**Setting the band gap of AlGa3O6 (R3) by varying the share of Ga replaced by In**

We search for the share of Ga replaced by In that sets the band gap of AlGa3O6 (R3) to 2.089 eV within 0.080 eV. Each run uses PBEsol in Quantum ESPRESSO. Calculations are available only at 0, 33.3, 66.7 and 100 %.

At 33.3 %, the first calculation yields 2.625 eV.

The first value is too high. To learn which way to move, we run at 66.7 %. This gives 2.129 eV. The target, 2.089 eV, is thus met within the tolerance. In total the search took two runs.